**A target minimum direct gap among crystals of space group C2/m**

This section searches 16 crystals of space group C2/m for a minimum direct gap of 0.49 eV within 0.10 eV. Each candidate is calculated in turn with PBEsol in GPAW 26.7.0.

Earlier calculations give the formation energy of each candidate, as the following table lists.

| candidate | formation energy (eV/atom) |
|---|---|
| NaCo2AgO4 | -0.971 |
| VInO4 | -2.033 |
| Sr3PbF8 | -3.537 |
| Bi3Se4Br | -0.453 |
| Sr2WO5 | -2.645 |
| TaNO | -1.944 |
| Cd2Pb3Se5 | -0.491 |
| Bi4PIO4 | -0.894 |
| BiS2 | -0.333 |
| TaAlN2O | -1.433 |
| Sc3Al3In2N8 | -1.107 |
| ScInCu2O4 | -1.755 |
| Ba4P2ClF | -1.823 |
| ZnSn2O3 | -1.284 |
| Na2Ag3Cl5 | -0.990 |
| HgSiO3 | -1.640 |

For crystals of space group C2/m, earlier results link a higher formation energy to a mostly smaller minimum direct gap, and the search relies on this link.

For the first candidate, Ba4P2ClF, the calculation yields 0.99 eV. We continue with TaAlN2O, whose formation energy is higher at -1.433 eV/atom, because the last result is too high. This yields 1.42 eV. With TaAlN2O, the search moves away from the target instead of toward it, so the formation energy is not the only factor. We continue with Bi4PIO4, whose formation energy is higher at -0.894 eV/atom, because the last result is too high. This yields 0.22 eV. A straight line through the last two results puts the target at a formation energy of about -1.015 eV/atom. Of the remaining candidates, Na2Ag3Cl5 comes closest, with -0.990 eV/atom, and gives 1.69 eV. To bring the result down, we take a crystal with a higher formation energy, namely NaCo2AgO4 at -0.971 eV/atom. Its result is 0.44 eV. With this value within the tolerance, the search has found its crystal after five runs.